Crystals of space group P-6m2: selection of a crystal with a given net spin moment per atom

This search concerns 13 crystals of space group P-6m2, of which one with a net spin moment per atom within 0.030 μB of 1.014 μB is to be found. Each candidate is evaluated separately in VASP with r2SCAN+rVV10. All structures were relaxed beforehand with rev-vdW-DF2, and these geometries were kept for the present calculations.

For each candidate, the density of states near the Fermi level has been obtained in earlier calculations. These values are listed here.

```
candidate  DOS within 0.2 eV of the Fermi level (states/eV per atom)
VMoTe2Se2                                                        0.1
TiMoTe2S2                                                        0.7
VPtTe2Se2                                                        0.6
VReSe4                                                           0.6
VReSe2S2                                                         0.4
NbVSe4                                                           0.5
Fe2SeSO                                                          0.9
CrPCl                                                            0.8
CrPI                                                             0.6
MoPI                                                             0.5
ReWSe4                                                           0.4
VMoS4                                                            0.1
VCoTe4                                                           0.5
```

Earlier results for crystals of space group P-6m2 show that those with a higher density of states near the Fermi level mostly have a larger net spin moment per atom. This is used to guide the choice of candidates. Starting with VMoTe2Se2, a value of 0.167 μB was obtained. Being below the target, the result points to a higher density of states near the Fermi level. For VPtTe2Se2 (density of states near the Fermi level 0.6 states/eV per atom), the calculation gave 0.215 μB. To bring the value up, the next pick had a higher density of states near the Fermi level. It was Fe2SeSO, whose density of states near the Fermi level was 0.9 states/eV per atom, and the result was 1.308 μB. A straight line through the last two results put the target at a density of states near the Fermi level of about 0.8 states/eV per atom. Of the remaining candidates, CrPCl came nearest (0.8 states/eV per atom) and gave 1.003 μB. The value falls within the tolerance, so the search was stopped at this crystal.